Calculations with PBE+D3(BJ) in VASP are made for one candidate at a time, to find which of 11 crystals that contain antimony has an effective hole mass of 0.792 mₑ within 0.040 mₑ.

The candidates are listed below together with their band gap, taken from earlier calculations.

| candidate | structure | band gap (eV) |
|---|---|---|
| ScBi2SbTe3S3 | Cm | 0.6 |
| Sb8Te5S7 | Pm | 0.4 |
| Bi3SbTe3Se3 | Pm | 0.3 |
| LiSbBr2F2 | Pmn2_1 | 2.8 |
| Sb8Te3Se2S7 | Pm | 0.5 |
| Cd2SbPS6 | Cm | 1.3 |
| Sb3AsSe3 | R3m | 0.8 |
| NaNbSb2O6 | P4mm | 0.6 |
| SbAsTe2S | R3m | 0.3 |
| Sb8Te5SeS6 | Pm | 0.3 |
| AgSbO2 | P4mm | 0.5 |

The choice is guided by earlier results for crystals that contain antimony, in which those with a larger band gap mostly have a larger effective hole mass. The first candidate is Bi3SbTe3Se3, for which an effective hole mass of 0.117 mₑ is obtained. Too low a value is obtained, so the search moves to a larger band gap. For Cd2SbPS6, with 1.3 eV, the result is 0.762 mₑ. The target is met by this crystal, so no further candidates are examined.